### Locating the pressure at which MgCuPCl (Pmm2) reaches a target mean nearest-neighbour distance

Using VASP with PBE, we locate the pressure at which MgCuPCl (Pmm2) reaches a mean nearest-neighbour distance of 2.3268 Å to within 0.0020 Å. The available settings are limited to 0, 1.5, 3 and 6 GPa.

Our starting point is 6 GPa, with a result of 2.2954 Å. So far the result is too low. From physics, pressure usually brings the atoms closer together. This points to 3 GPa, and the run gives 2.3104 Å. A linear estimate from the last two runs places the target near -0.3 GPa. We run the closest available setting, 0 GPa, and obtain 2.3258 Å. This satisfies the tolerance, and the search concludes.